The task is to find the pressure that brings the volume per atom of WSnO5 (I4mm) to 19.05 Å³ within 0.10 Å³. I use PBE in VASP 6.6.1 for each run. For the calculations, I am limited to 0, 3, 6 and 12 GPa.

My first calculation is at 3 GPa, and the result is 18.59 Å³.

With the value too low, I use the fact that pressure lowers the volume per atom and pick 0 GPa next. This gives 19.12 Å³.

I am now within the tolerance of the target and stop after two runs.

For exactly 19.05 Å³, interpolation between my runs gives about 0.40 GPa.